## Al4TeSeS2 (P3m1) and the pressure needed for a target minimum optical phonon frequency

This search asks which pressure gives Al4TeSeS2 (P3m1) a minimum optical phonon frequency of 35.10 cm⁻¹, to within 1.00 cm⁻¹. Each step is an r2SCAN+D3(BJ) calculation in VASP. Only the settings 0, 1.5, 3 and 6 GPa are available for calculation.

A first calculation at 0 GPa yields 22.23 cm⁻¹. No setting lies past the first one, and that first run gives a value that is too low. The search therefore turns to the remaining side and tries 3 GPa, which produces 34.42 cm⁻¹. This result lies close enough to the target of 35.10 cm⁻¹, and the search ends after two runs.